The density across crystals of space group P-3m1 and how to hit a target

This section looks for a crystal among 11 crystals of space group P-3m1 whose density is 3.040 g/cm³, give or take 0.200 g/cm³. Candidates are calculated one by one with PBE in VASP.

The mean atomic mass is already known for each candidate and is listed below.

```
candidate,mean atomic mass (u)
Bi3As2,155.36
Al3Ga3N2,39.77
Al5P2,28.12
Au2I3,154.93
Ca2Ti2N,37.98
Mg2Al3,25.91
Ga4SnS3,61.72
PtSeS4,67.05
Mo3H2,57.97
Si5As3,45.65
Y2AlN3,41.14
```

The choice is guided by earlier results for crystals of space group P-3m1: those whose mean atomic mass is higher mostly have a density that is higher. First up is Mo3H2, which gives 8.688 g/cm³. Too high, so a lower mean atomic mass is called for. The next choice is Mg2Al3, at 25.91 u, and it yields 2.021 g/cm³. From a linear estimate based on the last two results, the target lies at a mean atomic mass of about 30.81 u. Among those left, Al5P2 is nearest (28.12 u) and gives 2.453 g/cm³. Since the result is below the target, the next candidate should have a higher mean atomic mass. We pick Ca2Ti2N (37.98 u), which gives 3.033 g/cm³. It therefore matches the target of 3.040 g/cm³, and the search is complete.